Search over biaxial strain in the (100) plane for a target in-plane stress of TiSnPb2O6 (I4/m)

The target was an in-plane stress of 2.6 GPa for TiSnPb2O6 (I4/m), with a tolerance of 0.6 GPa, and the setting to find was the biaxial strain in the (100) plane. All runs used PBE in VASP 6.6.1. The set of settings open to calculation was -2, -1, +1 and +2 %, and nothing else.

The starting point was −1 %, and the run there gave −2.9 GPa. With the result too low, I used the fact that more stretching needs more tensile stress to pick the side of the next step. +1 % gave 2.6 GPa. With that run inside the tolerance, the search was complete after two runs.